At what strain along [001] under uniaxial stress does the volume per atom of IrO2 (rutile) reach 10.709 Å³, within 0.010 Å³? This is determined by calculations with MS-B86bl in VASP. Calculations are possible at -3, -1.5, 0, +1.5 and +3 % and at no other settings.

Starting at -1.5 %, the result is 10.748 Å³. As stretching a crystal usually gives it more volume, and the present result is too high, the setting -3 % lies on the appropriate side. Its run gives 10.709 Å³. The result lies within the tolerance of the target value, so the search is complete after two runs.